Problem: find a crystal among 12 crystals that contain germanium with a mean nearest-neighbour distance of 1.796 Å, within 0.040 Å. Method: calculate the mean nearest-neighbour distance with LDA in VASP 6.6.1, candidate by candidate. Each candidate's mean atomic mass is already available, as the table shows.

| candidate | mean atomic mass (u) |
|---|---|
| GeSnTe2 (R3m) | 112 |
| SrAlGeH (P3m1) | 47 |
| La3ScGe3 (P-6m2) | 97 |
| SiGeSn2O8 (C2/m) | 39 |
| Pd2SiGe (P2_1) | 78 |
| Co2SiGe (P4/mmm) | 55 |
| MgGe2SnO7 (C2) | 36 |
| SiGe2 (I4/mmm) | 58 |
| Hf2SiGeO8 (I-4) | 49 |
| TiGe (zinc blende) | 60 |
| ZnBeGe2As2P2 (C2) | 54 |
| ZrGeO4 (Cmmm) | 38 |

Earlier results for crystals that contain germanium show that those with a higher mean atomic mass mostly have a larger mean nearest-neighbour distance. This guides the choice. We begin with Co2SiGe. Its mean nearest-neighbour distance comes out as 2.421 Å. Since the value is too high, we choose MgGe2SnO7, whose mean atomic mass is lower, at 36 u. Its result is 1.817 Å. Its value matches the target of 1.796 Å within the tolerance, and the search stops after two runs.